For SiC (wurtzite), I searched for the thickness of a hydrogen-capped film with (10-10) faces that brings the band gap to 2.57 eV ± 0.02 eV. All runs used PBEsol in VASP 6.6.1. I can only run calculations at the following settings: 8, 10.7, 13.3 and 16 Å.

I started at 8 Å and obtained 2.81 eV. Because the first result was too high at the extreme setting, only one side of the range is left to search. I took 13.3 Å next and obtained 2.45 eV. With the target between 8 Å and 13.3 Å, the next run was at 10.7 Å. The result was 2.58 eV. The result lies within the tolerance of the target, so no further runs are needed.